### A wanted mean nearest-neighbour distance for HfTiO4 (I-4m2) by adjusting the biaxial strain in the (001) plane

The aim is the biaxial strain in the (001) plane at which HfTiO4 (I-4m2) has a mean nearest-neighbour distance of 1.9911 Å, to within 0.0005 Å. Calculations use r2SCAN in GPAW. The available settings are 0, +0.8, +1.6 and +2.4 %. No other setting can be run.

Starting at 0 %, the result is 1.9857 Å.

It is known that stretching a crystal usually moves its atoms apart. Because the current value is too low, the next run used +1.6 % and obtained 1.9914 Å.

That result is within the tolerance, and the search stops after two runs.

An exact 1.9911 Å would lie at roughly +1.516 %, interpolating between the runs.